The question here is at which pressure the volume per atom of ReO3 (ReO3 type) reaches 12.7 Å³, within 0.1 Å³. Calculations with MACE-MPA-0 in MACE are used to answer it. Calculations are available only at the following settings: 0, 5, 10 and 20 GPa.

The search opens with a run at 0 GPa, which gives 13.6 Å³.
The value so far is too high. Since pressure lowers the volume per atom, the next setting to try is 5 GPa, which gives 13.3 Å³.
That moved in the right direction without reaching the target. A run further on, at 20 GPa, gives 12.7 Å³.
Since this agrees with 12.7 Å³ within the tolerance, the search is complete after three runs.